**Lattice parameter c of ScGaN2 (P3m1) as a function of pressure**

The question is this. At what pressure does the lattice parameter c of ScGaN2 (P3m1) reach 5.095 Å, within 0.010 Å? We answer it with PET-OMat-S calculations in UPET 0.3.1. Bear in mind that the runs are limited to 0, 5, 10 and 15 GPa.

To begin, we take 0 GPa. This yields 5.324 Å. The result so far is too high. Physics gives a guide here: pressure usually shortens the lattice parameters. Following it, we choose 5 GPa and obtain 5.249 Å. A straight line through the last two runs reaches the target at about 15.3 GPa. The nearest setting available is 15 GPa. It gives 5.097 Å. The target is met, so the search finishes.